I wanted the share of F replaced by Cl at which LiF (rock salt) has a density of 2.741 g/cm³, to within 0.030 g/cm³. To find it, I ran r2SCAN+D3(BJ)-ATM in the unnamed code. The only settings available for runs are 0, 25, 50, 75 and 100 %.

I began with 100 % and got 2.155 g/cm³. The next run uses 75 % and gives 2.180 g/cm³. I chose it because the first run, made at the extreme setting, gave a result that was too low, so only settings on one side were left. Not far enough yet, so the next run is further along at 50 %, which gives 2.249 g/cm³. That step went the right way but not far enough, so I went further, to 0 %. It gives 2.753 g/cm³. That is close enough to 2.741 g/cm³, so I ended the search here.

Below is the full list of runs, in the same order as I carried them out.

| share replaced (%) | density (g/cm³) |
|---|---|
| 100 | 2.155 |
| 75 | 2.180 |
| 50 | 2.249 |
| 0 | 2.753 |